At what volume per atom is the pressure of CuP (rock salt) equal to -2.0 GPa, within 0.5 GPa? r2SCAN calculations in the unnamed code give the answer. The search is limited to 13.402, 13.681, 13.96, 14.017, 14.233 and 14.519 Å³, as runs at other settings are not possible.

A run at 14.017 Å³ yields -0.5 GPa.
So far the result is too high. Because a smaller volume means a higher pressure, the search moves to 14.233 Å³, which gives -2.3 GPa.
That result is close enough to -2.0 GPa. The search stops after two runs.